# Finding a crystal with a set bulk modulus among crystals of space group P6_3/mmc

We are looking among 13 crystals of space group P6_3/mmc for one with a bulk modulus of 47 GPa, to within 1 GPa. Each candidate is calculated separately with r2SCAN+D3(BJ) in VASP 6.6.1.

Earlier calculations give the mean nearest-neighbour distance for each candidate, as listed below.

```
candidate,mean nearest-neighbour distance (Å)
TiS2,2.435
TiSe2,2.567
Al,2.801
CdSe,2.647
NbSe2,2.596
MoSe2,2.526
WSe2,2.530
InTe,2.814
TiTe2,2.786
RuS2,2.365
RuSe2,2.487
HfTe2,2.896
NbTe2,2.796
```

Earlier results tell us that for crystals of space group P6_3/mmc, the bulk modulus is mostly lower when the mean nearest-neighbour distance is larger. That guides the choice here.

For WSe2, the first candidate, the bulk modulus is 54 GPa.

To bring the value down we choose a larger mean nearest-neighbour distance: NbSe2 has 2.596 Å and gives 47 GPa.

That is close enough to 47 GPa, and this crystal is the one we were after.